For Cd5Te2Se2S (R3m), the strain along [0001] under uniaxial stress is varied until the volume per atom reaches 31.64 Å³ within 0.01 Å³. Each run is a PBE calculation in VASP 6.6.1. The data set covers -1, -0.5, 0, +0.5 and +1 % and no intermediate settings.

The first run, at 0 %, gives 31.51 Å³.

The value so far is too low. Since stretching a crystal usually gives it more volume, the next run uses +1 %, which gives 31.64 Å³.

That result is close enough to 31.64 Å³, and the search stops after two runs.